Target: a density of 14.2 g/cm³ for Hf4Tl3 (P6/mmm), to within 0.2 g/cm³, by varying the share of Tl replaced by Sn. Calculations were done with PBEsol in VASP. We can carry out calculations at 0, 33.3, 66.7 and 100 %, and at no other settings.

The run at 0 % comes out at 14.5 g/cm³. Starting from an extreme setting gave a value above the target. That leaves only the settings on one side, and 33.3 % comes next, at 13.7 g/cm³. The search ends without a match. The results for 0 % and 33.3 %, which are neighbours, bracket 14.2 g/cm³, yet both fall outside the tolerance. 0 % comes closest with 14.5 g/cm³. Linear interpolation puts the target at about 12 %.